Calculations with PBEsol in VASP serve to find the pressure that brings the lattice parameter c of VMoSi3Ge (Amm2) to 7.825 Å, to within 0.003 Å. Calculations are available only at 0, 1.5, 3 and 4.5 GPa, so the answer must be chosen from these settings.

At 0 GPa, the starting point, the result is 7.878 Å. The value so far is too high. Since pressure usually shortens the lattice parameters, the next run uses 3 GPa, which gives 7.844 Å. A straight line through the two latest results gives about 4.7 GPa for the target. The nearest available setting, 4.5 GPa, yields 7.827 Å. With this result inside the tolerance, the search stops.